### Searching crystals of space group P4mm that contain copper for a chosen Debye temperature

The question was which of 10 crystals of space group P4mm that contain copper reaches a Debye temperature of 367.1 K within 4.0 K, and we answered it by calculating one candidate at a time with SevenNet-0 in SevenNet.

The table below lists the mean nearest-neighbour distance of each candidate, as known from earlier calculations.

| candidate | mean nearest-neighbour distance (Å) |
|---|---|
| CoCuPtRu | 2.55 |
| TaCuW2 | 2.68 |
| Al2CuPtRu2 | 2.55 |
| Al5Ni3CuIr | 2.52 |
| Al5CoNi3Cu | 2.49 |
| Fe2Co3Cu2Pt7 | 2.65 |
| Co2CuPd | 2.50 |
| Al5Ni3CuRh | 2.52 |
| Co3Ni3Cu2 | 2.48 |
| Co2Cu4PdPt | 2.53 |

For crystals of space group P4mm that contain copper, earlier results show a lower Debye temperature mostly where the mean nearest-neighbour distance is larger, so this trend guides the search. For Co2Cu4PdPt, the first candidate, the Debye temperature is 291.1 K. Since the result is too low, we chose Co3Ni3Cu2, whose mean nearest-neighbour distance is smaller at 2.48 Å, and obtained 368.4 K. That is close enough to the target, 367.1 K, and the search ends with this crystal after two runs.